## Search among crystals of space group Amm2 that contain oxygen for a given mean nearest-neighbour distance

Among 10 crystals of space group Amm2 that contain oxygen, a crystal with a mean nearest-neighbour distance of 1.923 Å is sought, within a tolerance of 0.007 Å. Each candidate is calculated in turn, with PBEsol in GPAW. For all candidates, the mean atomic mass is available in advance. The values are as follows.

| candidate | mean atomic mass (u) |
|---|---|
| SrTaNb2O6 | 55.04 |
| TiGeO3 | 33.70 |
| KHf2BiO6 | 70.11 |
| TaPb2BiO6 | 90.03 |
| YVPb2O6 | 65.02 |
| ZrGeO3 | 42.37 |
| CoAgO4 | 38.47 |
| HfGeO3 | 59.82 |
| SnPbO3 | 74.78 |
| NaInCu2O4 | 41.11 |

In earlier work on crystals of space group Amm2 that contain oxygen, crystals with a higher mean atomic mass have mostly shown a larger mean nearest-neighbour distance. The next candidate is chosen with this in mind.

First, YVPb2O6 was calculated, giving 1.975 Å. The result exceeds the target. The next candidate is therefore HfGeO3, whose mean atomic mass is lower at 59.82 u. Its result was 1.959 Å. The straight line through the two latest results met the target at a mean atomic mass of about 48.12 u, and ZrGeO3, at 42.37 u, was the nearest candidate left. It gave 1.946 Å. As the value is too high, the search moved to a lower mean atomic mass, choosing CoAgO4 (38.47 u). The calculation gave 1.927 Å. This identifies the crystal in question, and no further candidates were examined.